### Tuning the density of MnFeNiPt (Pmm2) by varying the biaxial strain in the (001) plane

Goal: the biaxial strain in the (001) plane at which MnFeNiPt (Pmm2) has a density of 11.53 g/cm³, within 0.01 g/cm³. Calculations with PBE in VASP 6.6.1. Settings other than -1.5, -1, -0.5 and 0 % cannot be run.

Start at -1 %, giving 11.59 g/cm³. Because stretching a crystal usually lowers its density and the current value is too high, 0 % is tried next. It gives 11.47 g/cm³. The last two points, joined by a straight line, give about -0.50 %. Closest available is -0.5 %, giving 11.53 g/cm³. This lies within tolerance. No further runs are needed.